In this example we wanted to know at which share of Ga replaced by Ti the formation energy of AlGa3O6 (R3) reached −2.4224 eV/atom, within 0.0400 eV/atom. We answered this with PBEsol calculations in Quantum ESPRESSO 7.5. We restricted ourselves to 0, 33.3, 66.7 and 100 %, because no calculations could be carried out at any other setting.

We started at 0 % and got −2.2206 eV/atom.

We had started at one end of the range, and the result there was already too high. Because no setting lay further out on that side, the search could only continue in the other direction. The next run used 66.7 % and returned −2.6324 eV/atom.

Using a linear estimate from the last two runs, we expected the target at about 33 %. The run at 33.3 %, the nearest available setting, gave −2.4091 eV/atom.

The value lay within the tolerance, and the search was complete after three runs.

The table below lists all the runs described above, in the order in which they were made.

| share replaced (%) | formation energy (eV/atom) |
|---|---|
| 0 | −2.2206 |
| 66.7 | −2.6324 |
| 33.3 | −2.4091 |